Which of 9 crystals of space group Cm has a formation energy of -0.9654 eV/atom, within a tolerance of 0.0800 eV/atom? To answer this, the formation energy is computed for each candidate in turn with PBEsol in VASP 6.6.1. The table below gives the mean atomic mass, known in advance, for every candidate.

```
candidate	mean atomic mass (u)
Ag4TeSe3S2	86.0
TaNbC2	74.5
Au4Pb2SbP3	141.7
Li4VInO6	24.1
Sc4AlGaIn2N8	38.6
Al3Ga2BN6	26.3
GaIn3Sb3P	101.3
FeRuSb2O6	49.6
Mg3ZnO4	25.3
```

Prior results for crystals of space group Cm suggest that the formation energy is mostly higher where the mean atomic mass is higher, and the search makes use of this relation.

The first candidate is Au4Pb2SbP3, and its formation energy comes out at -0.0297 eV/atom.

Since the value exceeds the target, the search turns to a crystal with a lower mean atomic mass, namely GaIn3Sb3P (101.3 u). The result is -0.0643 eV/atom.

The value lies above the target. The next candidate is therefore FeRuSb2O6, with a lower mean atomic mass of 49.6 u, and its calculation yields -1.0845 eV/atom.

Since the value falls short of the target, the search turns to a crystal with a higher mean atomic mass, namely TaNbC2 (74.5 u). The result is -0.6602 eV/atom.

The search ended without a match. The results obtained and the rule that guided the search indicate that the sought crystal would have a mean atomic mass between 49.6 u and 74.5 u, yet none of the remaining candidates falls within that range. The closest result was that of FeRuSb2O6, at -1.0845 eV/atom.